Using GPAW with PBEsol+D3(BJ), runs at several values of the strain along [1-100] under uniaxial stress are made until the band gap of Ga2O3 (R-3c) is within 0.010 eV of 2.528 eV. The structures used here come from an earlier relaxation with r2SCAN. Runs are available only at the following settings: 0, +1.5, +3 and +4.5 %.

The first calculation is done at 0 % and comes out at 2.811 eV.

Since the first value, taken at one end of the available settings, was too high, the remaining candidates all lie on a single side. Next comes +1.5 %, and it gives 2.726 eV.

A linear estimate based on the last two runs suggests +5.0 %. Since +4.5 % is the nearest setting available, that is where the next run goes. It gives 2.531 eV.

This is close enough to 2.528 eV, so no further runs are needed.

The table below lists all of these runs in the order in which they were made.

```
strain (%)  band gap (eV)
0                   2.811
1.5                 2.726
4.5                 2.531
```